Substitution energy among germanium-doped crystals

Out of 11 germanium-doped crystals, which one has a substitution energy of 1.59 eV (within 0.10 eV)? To find out, we calculated the substitution energy for the candidates one after the other, using MACE-MPA-0 in MACE. Here are the distances to the site's neighbours of all the candidates, as found in earlier calculations.

```
candidate   crystal structure                             defect  mean distance to neighbours (Å)
W3MoSi8                  P2/m         Ge-doped, cell of 24 atoms                            2.652
Si2N2O                 Cmc2_1         Ge-doped, cell of 30 atoms                            1.815
SnBiSbSe4                   –  Ge-doped, sheet, cell of 28 atoms                            2.908
Al2GaIn2N5                R3m         Ge-doped, cell of 30 atoms                            1.893
AlGaPN                     Pm         Ge-doped, cell of 32 atoms                            2.484
Y3TlC                   Pm-3m         Ge-doped, cell of 40 atoms                            3.438
Al5GaAs6                   Cm         Ge-doped, cell of 36 atoms                            2.493
In4As2PN                   Cm         Ge-doped, cell of 32 atoms                            2.666
TiMoSi                   Ima2         Ge-doped, cell of 24 atoms                            2.585
BAs                         –  Ge-doped, sheet, cell of 32 atoms                            1.999
Al2AsP                    R3m         Ge-doped, cell of 28 atoms                            2.439
```

Among germanium-doped crystals, earlier results show that a lower substitution energy is mostly found where the distance to the site's neighbours is larger. This guided our choice.

We started with Ge-doped AlGaPN, which gives 2.28 eV.

This is too high, so next we tried a crystal with a larger distance to the site's neighbours: Ge-doped In4As2PN, whose distance to the site's neighbours is 2.666 Å. It gives -0.52 eV.

Drawing a straight line through the two latest results, we expect the target near a distance to the site's neighbours of 2.529 Å. The closest remaining candidate is Ge-doped Al5GaAs6 at 2.493 Å, which gives 1.40 eV.

So the search stops here. To reach the target of 1.59 eV, the distance to the site's neighbours would need to lie between 2.484 Å and 2.493 Å, judging from our results and the rule behind the search. None of the untried candidates has a distance to the site's neighbours in that window. The nearest result came from Ge-doped Al5GaAs6, at 1.40 eV.